## Finding the share of Pb replaced by Ca at which PbI2 (CdI2 type) reaches a target lattice parameter a

The task is to find the share of Pb replaced by Ca at which PbI2 (CdI2 type) has a lattice parameter a of 4.47 Å, to within 0.01 Å. Calculations with r2SCAN+rVV10, performed in the unnamed code, provide the answer. Calculations can be carried out only at the following settings: 0, 25, 50, 75 and 100 %.

We begin at 50 % and obtain 4.53 Å. The result exceeds the target. With only one run, the direction is not yet known, so 25 % is tried next, giving 4.55 Å. The value moved away from the target. The search therefore turns to 100 %, on the other side, which gives 4.47 Å. This agrees with the target of 4.47 Å within the tolerance, which concludes the search after three runs.